For Hf4ZnAl6Ag (C2/m), the share of Al replaced by Ga is varied until the volume per atom equals 16.64 Å³ within 0.01 Å³. All runs use PBEsol in GPAW 26.7.0. Runs are restricted to the settings 0, 33.3, 66.7, 83.3 and 100 %.

A first run at 33.3 % gives 16.79 Å³. This is too high. With one run, the direction is not yet known, so a second run is made at 66.7 %, giving 16.70 Å³. A linear estimate from the last two runs puts the target near 89 %. The closest setting available is 83.3 %, which gives 16.67 Å³. A straight line through the last two runs reaches the target at about 100 %. The nearest available setting, 100 %, gives 16.64 Å³. With this, the target of 16.64 Å³ is matched within the tolerance. The search ends here.

The runs are collected in the following table, in the order in which they were carried out.

```
share replaced (%)  volume per atom (Å³)
33.3                               16.79
66.7                               16.70
83.3                               16.67
100                                16.64
```